The aim is to identify which of 12 crystals with the Heusler structure that contain rhenium has a density of states near the Fermi level of 1.4 states/eV per atom, within 0.1 states/eV per atom. The density of states near the Fermi level is calculated for one candidate at a time with PBEsol in VASP.

The table below lists the mean nearest-neighbour distance of the candidates, as determined in earlier calculations.

```
candidate  mean nearest-neighbour distance (Å)
V2ReW                                   2.6206
GaCoRe2                                 2.5747
Ni2ReSn                                 2.6059
GaPt2Re                                 2.6926
Hf2ZnRe                                 2.8199
Co2ReGe                                 2.5112
Fe2ReSi                                 2.4736
Ta2RuRe                                 2.7328
TiRe2Mo                                 2.6795
Ru2ReSi                                 2.6004
V2RuRe                                  2.5883
Co2ReSi                                 2.4759
```

In earlier results for crystals with the Heusler structure that contain rhenium, the mean nearest-neighbour distance and the density of states near the Fermi level mostly move in opposite directions: a larger mean nearest-neighbour distance goes with a lower density of states near the Fermi level. This trend is used in selecting the next candidate.

1. A first calculation for Ni2ReSn gave a density of states near the Fermi level of 1.1 states/eV per atom.
2. Being below the target, the result points to a smaller mean nearest-neighbour distance. For Co2ReGe (mean nearest-neighbour distance 2.5112 Å), the calculation gave 1.8 states/eV per atom.
3. Joining the last two results by a straight line, the target corresponds to a mean nearest-neighbour distance of approximately 2.5653 Å. The calculation for GaCoRe2, the nearest remaining candidate at 2.5747 Å, gave 1.4 states/eV per atom.

The value falls within the tolerance, so the search was stopped at this crystal.